At which strain along [1-100] under uniaxial stress does MgZn5O6 (P3m1) have a volume per atom of 11.783 Å³? A deviation of up to 0.010 Å³ is accepted. The search uses PBEsol calculations run in VASP 6.6.1. Calculations can be performed at -3, -1.5, 0, +1.5 and +3 % and at no other setting.

At +3 %, the first run gives 11.947 Å³. Status: the value is too high. Known relation: stretching a crystal usually gives it more volume. Next setting: +1.5 %. Result: 11.905 Å³. The last two results define a straight line. It meets the target near −2.9 %. The next run is at −3 %, the nearest available setting, and gives 11.757 Å³. Between −3 % and +1.5 % the result crosses the target. The run at 0 % falls in this interval. It yields 11.860 Å³. The target is enclosed by the runs at −3 % and 0 %. The next run is placed at −1.5 %. The result is 11.810 Å³. Between −3 % and −1.5 % there is no further setting. Their results enclose the target of 11.783 Å³. Each result is outside the tolerance. The nearest is −3 %. It gives 11.757 Å³. The target would be reached at about −2.3 % on a straight line.